A worked example: screening crystals that contain sulfur by density

We have 9 crystals that contain sulfur, and we want to find one with a density of 2.639 g/cm³, within 0.100 g/cm³. The density is calculated with PBEsol in Quantum ESPRESSO, one candidate at a time. The following table gives the mean atomic mass of each candidate. These values are known before the search begins.

| candidate | structure | mean atomic mass (u) |
|---|---|---|
| Ag8SO3 | P-42m | 78.58 |
| KTaS3 | R3m | 63.25 |
| Cu4SeSO2 | P2 | 49.65 |
| SrC2S2N2 | C2/c | 29.11 |
| CuInS2 | P-4m2 | 60.62 |
| HgSO4 | F-43m | 49.44 |
| ZrS2 | Pca2_1 | 51.78 |
| Cs2CdSeSO6 | R3m | 53.20 |
| SrZnSO | Cmcm | 50.26 |

Earlier results for crystals that contain sulfur show that those with a higher mean atomic mass mostly have a higher density as well. We can use this to guide our choice among the candidates. We start with HgSO4, whose density comes out as 3.294 g/cm³. Since the value exceeds the target, the next candidate should have a lower mean atomic mass. The calculation for SrC2S2N2, whose mean atomic mass is 29.11 u, gives 2.612 g/cm³. This lies close enough to 2.639 g/cm³, so the search ends with this crystal after two runs.